Goal: among 14 crystals of three elements, one with a Young's modulus of 281.2 GPa, within 9.0 GPa. The Young's modulus is calculated per candidate with PBEsol in GPAW 26.7.0. The following table gives the volume per atom of the candidates, taken from earlier calculations.

```json
[
  {"candidate": "Pd2PtTe6", "structure": "R-3", "volume per atom (Å³)": 23.88},
  {"candidate": "AlGa2Sb3", "structure": "P3m1", "volume per atom (Å³)": 28.73},
  {"candidate": "MgAgF3", "structure": "cubic perovskite", "volume per atom (Å³)": 12.04},
  {"candidate": "Ni8WMo", "structure": "P4/m", "volume per atom (Å³)": 11.27},
  {"candidate": "Zn3CdSe4", "structure": "P3m1", "volume per atom (Å³)": 23.73},
  {"candidate": "PbTiO3", "structure": "P4mm", "volume per atom (Å³)": 12.63},
  {"candidate": "In4AsP3", "structure": "I-42m", "volume per atom (Å³)": 25.93},
  {"candidate": "Cd2SeS", "structure": "P-4m2", "volume per atom (Å³)": 26.25},
  {"candidate": "ZnCdTe2", "structure": "R3m", "volume per atom (Å³)": 30.75},
  {"candidate": "Hg4Te3Se", "structure": "P-4m2", "volume per atom (Å³)": 33.14},
  {"candidate": "Ca4Se3S", "structure": "Pm-3m", "volume per atom (Å³)": 24.65},
  {"candidate": "Ca2PCl", "structure": "R-3m", "volume per atom (Å³)": 24.64},
  {"candidate": "ZrCoAs", "structure": "half-Heusler", "volume per atom (Å³)": 16.00},
  {"candidate": "Mn2FeCo", "structure": "Heusler", "volume per atom (Å³)": 10.94}
]
```

Within crystals of three elements, earlier results show that the Young's modulus is mostly lower when the volume per atom is larger. Candidates are chosen with this in mind. Starting with ZrCoAs, we get 229.6 GPa. We need a higher value and therefore a smaller volume per atom. The next candidate, Ni8WMo (11.27 Å³), yields 278.6 GPa. With this result the target of 281.2 GPa is met, and the search among the crystals is complete.